## Finding the pressure that gives ZnO (wurtzite) a chosen band gap

The task is to find the pressure at which ZnO (wurtzite) has a band gap of 0.93 eV, to within 0.02 eV. The calculations use LDA in the unnamed plane-wave code. Only the following settings are available for runs: -2, -1, 0, 0.9, 2.1, 4.5, 9, 22.5 and 30 GPa.

At 0.9 GPa, the starting point, the result is 0.81 eV. The value is below the target. With only one run we do not yet know the direction, so we try -1 GPa and obtain 0.79 eV. From a straight line through the last two points we estimate 12.30 GPa. The closest setting available is 9 GPa, giving 0.88 eV. We moved in the right direction, but not far enough. The next run, at 22.5 GPa, gives 0.97 eV. Between 9 GPa and 22.5 GPa, which are adjacent settings, the result crosses the target of 0.93 eV. Neither of them is within the tolerance, however. Of the two, 22.5 GPa comes closest with 0.97 eV. Drawing a straight line between the two results, we would expect the target at about 16.50 GPa.

The following table gathers each run mentioned above, arranged in the order in which it was made.

| pressure (GPa) | band gap (eV) |
|---|---|
| 0.9 | 0.81 |
| -1 | 0.79 |
| 9 | 0.88 |
| 22.5 | 0.97 |